The target was a density of 6.82 g/cm³, with a tolerance of 0.06 g/cm³, and the candidates were 11 crystals that contain molybdenum. Each run used rev-vdW-DF2 in VASP 6.6.1 and covered a single candidate.

Before any runs were made, the mean atomic mass of every candidate was available, and the table listed it.

| candidate | mean atomic mass (u) |
|---|---|
| VMoTe2Se2 (P3m1) | 93.34 |
| MoTeSe (Pmmn) | 100.84 |
| MoSiAs2O8 (Pm) | 33.49 |
| MoTeS (P-6m2) | 85.20 |
| NbMoTe3Se (P3m1) | 108.44 |
| Zr2Mo3Sn2C3 (P3m1) | 74.38 |
| TiTaMo2Te8 (Pmm2) | 120.13 |
| W2Mo2Te7Se (P3m1) | 127.65 |
| TaWMo2Se8 (P3m1) | 99.04 |
| TiMoTe2Se2 (P-6m2) | 92.83 |
| Mo4TeSe4S3 (Pm) | 76.96 |

Among crystals that contain molybdenum, earlier results showed that the density was mostly higher where the mean atomic mass was higher. The search followed this trend.

For the first candidate, Mo4TeSe4S3, the calculation gave 6.39 g/cm³.

The value lay below the target, so the search moved to a higher mean atomic mass. For MoTeS, with 85.20 u, the calculation gave 6.65 g/cm³.

From the last two results, a linear estimate gave a mean atomic mass of about 90.59 u. Of those not yet calculated, TiMoTe2Se2 was nearest at 92.83 u. It gave 6.59 g/cm³.

Contrary to the rule of thumb, the value for TiMoTe2Se2 lay further from the target, which showed that mean atomic mass alone did not decide the outcome. We continued. Since the value was below the target, the search moved to a higher mean atomic mass with TaWMo2Se8, at 99.04 u, which gave 7.87 g/cm³.

Treating the last two results as lying on a straight line suggested a mean atomic mass of about 93.95 u, so VMoTe2Se2, with 93.34 u, was calculated next, yielding 6.85 g/cm³.

The value was close enough to 6.82 g/cm³, and the search stopped with this crystal.